We look for the biaxial strain in the (100) plane at which Si3Ge5 (Pmm2) has a maximum zone-centre phonon frequency without LO shift of 448 cm⁻¹, within 2 cm⁻¹. The runs use r2SCAN in GPAW. The set of settings for which results can be obtained is limited to -1.5, -0.75, 0, +0.75 and +1.5 %.

Starting at -0.75 % gives 478 cm⁻¹. The value is too high, and the direction is not yet known. A second run at 0 % gives 468 cm⁻¹. A line through the last two points meets the target at about +1.50 %. The run at +1.5 %, the nearest setting, yields 448 cm⁻¹. The result lies within the tolerance, and the search stops here, after three runs.